### Ga2O3 (R-3c): setting static permittivity by strain along [1-100] under uniaxial stress

Ga2O3 (R-3c): the strain along [1-100] under uniaxial stress that gives a static permittivity of 15.9 within 0.1 is sought. Each run uses PBEsol in the unnamed plane-wave code. The available settings are 0, +1.5, +3 and +4.5 %, and no others can be run.

Starting at 0 %: 15.0. Starting at an end of the range gave a value that was too low. That leaves settings on one side only. The next run uses +3 % and gives 15.9. The target is met within tolerance after two runs. No further runs.